Finding the share of In replaced by Ga at which InTe (I4/mcm) reaches a target mean nearest-neighbour distance

For InTe (I4/mcm), the share of In replaced by Ga is varied until the mean nearest-neighbour distance comes to 2.86 Å, within 0.01 Å. The calculations use PBE in GPAW 26.7.0. Only the settings 0, 25, 50, 75 and 100 % are available for runs.

Starting at 0 % gives 3.04 Å. The value from the first run, taken at a range limit, exceeds the target. The search continues on the one open side with 50 %, which gives 2.91 Å. From the last two runs, a linear estimate gives roughly 69 %. The closest setting that can be used is 75 %. It yields 2.89 Å. The change was in the right direction but too small. A run further on, at 100 %, yields 2.85 Å. This is within the tolerance, and the search ends after four runs.